### Screening crystals of space group P-3m1 for a particular mean nearest-neighbour distance

Here, 13 crystals of space group P-3m1 are candidates for a mean nearest-neighbour distance of 2.9410 Å, with a tolerance of 0.0400 Å. Their mean nearest-neighbour distances are calculated singly with r2SCAN, run in VASP 6.6.1, until one fits. For each candidate, the mean atomic mass is available in advance, as shown here.

```json
[
  {"candidate": "La3ZnAg2", "mean atomic mass (u)": 116.31},
  {"candidate": "CaMn2Se3", "mean atomic mass (u)": 64.48},
  {"candidate": "AlGaCu2O4", "mean atomic mass (u)": 35.97},
  {"candidate": "Zr3CN2", "mean atomic mass (u)": 52.28},
  {"candidate": "Ce2HfO6", "mean atomic mass (u)": 61.64},
  {"candidate": "LuF3", "mean atomic mass (u)": 57.99},
  {"candidate": "BaCd2As2", "mean atomic mass (u)": 102.40},
  {"candidate": "Mg2SiO4", "mean atomic mass (u)": 20.10},
  {"candidate": "Al2PbC2", "mean atomic mass (u)": 57.04},
  {"candidate": "YSc2N3", "mean atomic mass (u)": 36.81},
  {"candidate": "ScAlInN3", "mean atomic mass (u)": 38.13},
  {"candidate": "CdCu2SnO4", "mean atomic mass (u)": 52.78},
  {"candidate": "BaGa3Sn2", "mean atomic mass (u)": 97.32}
]
```

Previous results for crystals of space group P-3m1 reveal that the mean atomic mass and the mean nearest-neighbour distance tend to rise together, those with a higher mean atomic mass mostly having a larger mean nearest-neighbour distance. This helps to narrow the search.

The first calculation, for Mg2SiO4, yields 1.7668 Å.

Too low, then. Moving to a higher mean atomic mass leads to BaGa3Sn2 (97.32 u), for which the calculation returns 2.9487 Å.

That matches the target of 2.9410 Å, so this crystal is the one being looked for.